The question is which of 13 crystals of space group R-3m has a degree of spin polarisation near the Fermi level of 58.02 %, within 3.00 %. The degree of spin polarisation near the Fermi level is calculated for one candidate at a time with PBE in CP2K. The crystal structures had been relaxed beforehand with PBEsol.

The mean atomic mass of each candidate is already known. The table lists it.

```
candidate   mean atomic mass (u)
FeCo                        57.4
NaVS2                       34.5
MgFeO2                      28.0
CoPd                        82.7
Ti4FeCuIr2                  86.9
Mn2Cd3Te5                  108.5
TiOF                        27.6
Mg3Cu2O5                    28.0
FeNi                        57.3
Ga2Fe3Mo3                   74.4
FePd                        81.1
FePt                       125.5
InCo3BiS2                   80.7
```

For crystals of space group R-3m, the mean atomic mass and the degree of spin polarisation near the Fermi level tend to move in opposite directions. A higher mean atomic mass usually means a lower degree of spin polarisation near the Fermi level. The search uses this pattern.

For Ga2Fe3Mo3, the first candidate, the degree of spin polarisation near the Fermi level is 18.65 %.

The result falls short. Next comes MgFeO2, with a lower mean atomic mass of 28.0 u. The calculation gives 100.00 %.

If the last two results are joined by a straight line, the target corresponds to a mean atomic mass of roughly 51.9 u. Among those not yet calculated, FeNi (57.3 u) is nearest, and the result is 59.07 %.

With this result the search is complete after three runs. This crystal is the answer.